Finding a crystal among crystals of space group Pm-3m that has the wanted volume per atom

Which of these 14 crystals of space group Pm-3m has a volume per atom of 15.34 Å³, within 0.80 Å³? The volume per atom is calculated with PBE in the unnamed code, one candidate at a time. The mean atomic mass is already known for every candidate and is listed below.

```
candidate  mean atomic mass (u)
Zr3AlN4                   44.59
NbCd3Rh                  106.61
Te                       127.60
GaSe4                     77.12
Mg5Te3                    63.04
Al3TeO4                   34.07
Mg2B3                     16.21
ZnCd3O                    83.72
Nb3C2                     60.55
AlO                       21.49
Ga3Ir2                   118.72
Si3C2                     21.66
Na4I                      43.77
Na4Y3N                    46.59
```

For crystals of space group Pm-3m, earlier results point to a rule: a higher mean atomic mass usually means a larger volume per atom. That guides the choice of candidates.

We start with Mg5Te3, which gives 27.52 Å³.

That is too high, so next comes a crystal with a lower mean atomic mass: Mg2B3, at 16.21 u. It gives 15.81 Å³.

This crystal is the one we were after, and the search ends.